Finding the strain along a shortest lattice vector under uniaxial stress that gives HfSnS4 (single layer) a chosen mean nearest-neighbour distance

We vary the strain along a shortest lattice vector under uniaxial stress for HfSnS4 (single layer). The goal is a mean nearest-neighbour distance of 2.5616 Å, within 0.0010 Å. The calculations use PBEsol in SIESTA 5.4.2. The runs are limited to 0, +1.5, +3 and +4.5 %.

At +3 %, the first run gives 2.5637 Å.

So far the result is too high. Since stretching a crystal usually moves its atoms apart, we move to 0 %. The result is 2.5502 Å.

The target lies between the results at 0 % and +3 %. So the next run is at +1.5 %, between the two. It gives 2.5586 Å.

No setting meets the tolerance. The neighbouring settings +1.5 % and +3 % bracket the target of 2.5616 Å. The closest result comes from +3 % and is 2.5637 Å. A straight line between the two results gives about +2.4 % for the target.